Using PBE in CP2K, we look for the strain along [100] under uniaxial stress at which the minimum direct gap of Al2GaN3 (I4/mmm) equals 3.27 eV to within 0.03 eV. We took the structures as relaxed with PBEsol and did not relax them again. For this question the available settings are 0, +1, +2 and +3 %. Intermediate values cannot be run.

The first run, at +3 %, gives 2.91 eV.

Because the first run already sat at the end of the range and came out too low, every remaining setting lies on one side of it. We therefore continued with +2 % and obtained 3.09 eV.

Drawing a straight line through the last two results, we expect the target at about +1.0 %. The nearest setting we can use is +1 %, and it gives 3.27 eV.

This is within the tolerance, so the search ends here.

Below, the same runs are set out in a single table, in the order in which they were carried out.

| strain (%) | minimum direct gap (eV) |
|---|---|
| 3 | 2.91 |
| 2 | 3.09 |
| 1 | 3.27 |